For Si7Sn (R3), we search for the pressure that gives a lattice parameter c of 5.6144 Å within 0.0050 Å. The runs use PBEsol in VASP. Calculations are available only at 0, 1.5, 3, 4.5 and 6 GPa.

The first run, at 0 GPa, gives 5.6996 Å.
So far the value is too high. The next setting is 1.5 GPa, chosen because pressure usually shortens the lattice parameters. It gives 5.6696 Å.
The last two runs suggest, by a straight line, about 4.3 GPa. The closest setting we can use is 4.5 GPa. It yields 5.6164 Å.
The result lies within the tolerance. The search ends after three runs.